Among 14 crystals that contain aluminium, we look for one whose effective electron mass comes to 0.198 mₑ within 0.010 mₑ, calculating the effective electron mass with HSE06 in the unnamed plane-wave code for one candidate after another.

The table below gives the band gap of every candidate, taken from earlier calculations.

```
candidate      structure  band gap (eV)
AlAgS2              P3m1          2.842
AlGaIn2S4          I-42m          0.474
Li3AlGa2O6         P-31m          6.440
Zn2AlAuTe4         I-42m          1.636
ZnAl2SiAs4         I-42m          1.961
Al2CuAgTe4         I-42m          1.482
Al6Ag2AsP3Te4       Fmm2          1.302
Al4GaN5             R-3m          4.758
AlGaCu2O4           P2/m          2.965
YAlCO             P6_3mc          2.227
AlAgO2              R-3m          2.838
Al2Cu2Te3S            C2          2.098
Al3AgAs2Se2        P-4m2          2.059
LaLuAl2O6         P4/mmm          4.726
```

For crystals that contain aluminium, earlier results suggest a simple guide: a larger band gap usually comes with a larger effective electron mass. The choice of candidates follows this rule.

A first calculation, for YAlCO, gives 0.467 mₑ.

To bring the result down, a crystal with a smaller band gap is chosen, namely AlGaIn2S4 at 0.474 eV, and it yields 0.192 mₑ.

With this value inside the tolerance, the crystal in question has been found.